## Searching crystals of four elements for a given elastic constant C33

Among 11 crystals of four elements, I looked for one with an elastic constant C33 of 243.14 GPa, give or take 20.00 GPa. Each candidate was calculated separately with PET-OMAD-S in UPET.

Earlier calculations give the following volume per atom for the candidates:

```
candidate	structure	volume per atom (Å³)
SrAlSiH	P3m1	18.4
La2ZnPtGe2	P-6m2	22.5
TaNbCN	R-3m	10.8
Ga3In2As4N	R3m	22.5
ZrTiCN	P4/mmm	11.0
TaWPC	P3m1	15.8
Zn3Be3Se5S	P3m1	19.1
Li2NbSbO6	R-3	10.5
AlB2SbP2	P3m1	16.5
Ca4In4SbAs3	R3m	27.6
Al5GaPN5	P3m1	11.8
```

For crystals of four elements, earlier results suggest that those with a larger volume per atom mostly have a lower elastic constant C33. That helps narrow down which candidate to try.

1. Zn3Be3Se5S comes first, at 153.38 GPa.
2. Since the result is below the target, I picked a crystal with a smaller volume per atom, TaWPC with 15.8 Å³, and got 272.70 GPa.
3. Going by a straight line through the last two results, the target sits at roughly 16.6 Å³ in volume per atom. Next is AlB2SbP2 (16.5 Å³), the closest match left, at 235.89 GPa.

This one meets the target of 243.14 GPa, so the search ends here after three runs.